For K2GeF6 (P-3m1), the thickness of a film with (10-10) faces is sought at which the minimum direct gap comes to 8.368 eV within 0.010 eV. The runs use HSE06@PBE in GPAW 26.7.0. Relaxation of the crystal structures was done first, with PBEsol. Calculations are available only at the following settings: 4.9, 9.7, 14.6 and 19.5 Å.

The search begins at 14.6 Å, with a result of 8.337 eV.

This is too low, and one run does not show which way to go. A second run at 19.5 Å gives 8.364 eV. The result meets the target of 8.368 eV within the tolerance, so no further run is needed. The search took two runs.